# Crystals of space group I4mm: locating a target volume per atom

Which of 8 crystals of space group I4mm has a volume per atom of 11.102 Å³, within 0.700 Å³? Candidates are calculated one after another with vdW-DF-C09 in SIESTA.

Known values of mean atomic mass for all candidates are listed below.

| candidate | mean atomic mass (u) |
|---|---|
| YSc2Al2N5 | 30.28 |
| Ca3TaBiO7 | 51.85 |
| Ag4I2BrCl | 100.08 |
| VMoSe5 | 77.39 |
| GeSnO2 | 55.83 |
| VMoS5 | 43.88 |
| MgSn3O4 | 55.55 |
| YSc2Ga2N5 | 38.83 |

Among crystals of space group I4mm, a higher mean atomic mass has mostly gone with a larger volume per atom in earlier results, and the search uses this to choose.

1. For MgSn3O4, the first candidate, the calculation gives 17.271 Å³.
2. With the result too high, YSc2Ga2N5 is chosen for its lower mean atomic mass of 38.83 u. It returns 11.573 Å³.

The search ends here, since this crystal meets the target of 11.102 Å³.